### Share of Ba replaced by Sr and the maximum zone-centre vibration frequency of BaAlGeH (P3m1)

The share of Ba replaced by Sr is varied until the calculated maximum zone-centre vibration frequency of BaAlGeH (P3m1) comes within 2.0 cm⁻¹ of 1236.2 cm⁻¹. All runs use PBEsol in VASP. Runs are restricted to the settings 0, 33.3, 66.7 and 100 %.

The initial run is made at 100 % and gives 1214.1 cm⁻¹.
The value from the first run was too low, and that run already used an extreme setting. So the search can only go one way. 66.7 % comes next and gives 1224.5 cm⁻¹.
A linear estimate from the last two runs places the target near 29 %. The closest available setting is 33.3 %, which gives 1235.8 cm⁻¹.
This result lies within the tolerance, and the search ended.